The question here is at which share of Te replaced by Se the formation energy of Bi3SbTe6 (single layer) reaches −0.248 eV/atom, within 0.007 eV/atom. I answered it with SevenNet-l3i5 calculations in SevenNet. We were limited to runs at 0, 33.3, 50, 83.3 and 100 %.

A first run is made at 0 %. It gives −0.215 eV/atom. A value above the target at the end of the range leaves only one direction open. The run with 33.3 % comes next and gives −0.249 eV/atom. The target of −0.248 eV/atom is met within the tolerance. The search took two runs. Between the runs, an interpolation puts exactly −0.248 eV/atom at about 32.3 %.